The lattice parameter a of Ba2ZrTiO6 (P4/mmm) is to reach 4.0730 Å, within 0.0020 Å, by a suitable choice of pressure. Calculations with PET-OMAD-S in UPET find it. The search is restricted to 0, 1.5, 3, 4.5 and 6 GPa, since no other settings can be run.

Run 1, at 4.5 GPa, gives 4.0604 Å. Because pressure usually shortens the lattice parameters, a result that is too low calls for 3 GPa next. It gives 4.0720 Å. This lies within the tolerance, so the search ends after two runs.